Matching the density of Ca2TaSbO6 (I4/m) to a target through the pressure

Using the unnamed code and PBE, we sought the pressure at which the density of Ca2TaSbO6 (I4/m) comes to 5.78 g/cm³, with a tolerance of 0.01 g/cm³. The possible settings are 0, 2, 4 and 6 GPa, and no others.

A first calculation at 0 GPa yields 5.69 g/cm³. 2 GPa is run next, because the value is too low and pressure raises the density. It gives 5.78 g/cm³. That matches 5.78 g/cm³ within tolerance, so the search stops here, after two runs.